### The search for a specified volume per atom among crystals of space group I-4

Among 12 crystals of space group I-4, we seek one with a volume per atom of 15.10 Å³ (within 0.60 Å³). Candidates are calculated singly, with PET-MAD-S 1.6 in UPET 0.3.1, until one meets this.

For each candidate we already know the mean atomic mass, as listed below.

```
candidate   mean atomic mass (u)
Si5CN8                        19
AlGaCu2Te4                    92
Pd3As                         99
Cu2HgSiS4                     61
CdAu2SiSe4                   106
Cr2AgBiO8                     46
GaPO4                         27
Ag2GePbS4                     78
AlGa4As5                      68
Li3TlH8N4                     18
ZnCdSi2As4                    67
Sc2TaNbO8                     41
```

The choice is guided by earlier results for crystals of space group I-4, in which those with a higher mean atomic mass mostly have a larger volume per atom as well. We start with ZnCdSi2As4. Its volume per atom is 22.73 Å³. That is too high, so the next candidate is a crystal with a lower mean atomic mass: GaPO4, whose mean atomic mass is 27 u. It gives 14.81 Å³. This is the crystal that was sought, so the search stops after two runs.